### Searching among crystals of three elements for a chosen minimum direct gap

To find a crystal among 12 crystals of three elements whose minimum direct gap is 1.8 eV, within 0.1 eV, we run r2SCAN+rVV10 calculations in VASP for one candidate at a time. We begin from the volume per atom of each candidate, known from earlier calculations and shown in the table below.

```
candidate,structure,volume per atom (Å³)
Bi2SeO2,I4/mmm,18.35
IrTe6I3,R-3c,34.63
SnPbO3,cubic perovskite,13.49
SnPBr,P3m1,26.89
PbIF,P4/nmm,26.31
NaTlSe2,R-3m,24.94
HgSnS2,R3m,25.85
CsPbI3,cubic perovskite,49.79
LiZnP,half-Heusler,15.35
MoTeSe,Cm,23.31
Hf3Ge3N8,R3,13.17
MgZrN2,R-3m,11.39
```

For crystals of three elements, a larger volume per atom mostly goes with a smaller minimum direct gap, as earlier results show. We use this to choose among the candidates. The search opens with CsPbI3, whose minimum direct gap is 1.6 eV. That falls short, so a crystal with a smaller volume per atom is next. For IrTe6I3, with a volume per atom of 34.63 Å³, we find 1.0 eV. The result for IrTe6I3 moved away from the target, against the rule of thumb, so the volume per atom is evidently not all that matters. Being below the target, this points to a smaller volume per atom, so we try MoTeSe at 23.31 Å³. It yields 0.9 eV. Here the rule of thumb fails: MoTeSe lies further from the target, which shows that the volume per atom is not the only factor. Since the result is too low, we move to MgZrN2, whose volume per atom of 11.39 Å³ is smaller. Its result is 2.5 eV. Following a straight line through the previous two results leads to a volume per atom of about 16.60 Å³, so the next candidate is LiZnP, at 15.35 Å³. It gives 2.2 eV. A linear estimate from the last two results suggests a volume per atom near 20.63 Å³. The closest remaining candidate is Bi2SeO2, at 18.35 Å³, which yields 1.8 eV. This is the crystal we wanted, and the search ended after six runs.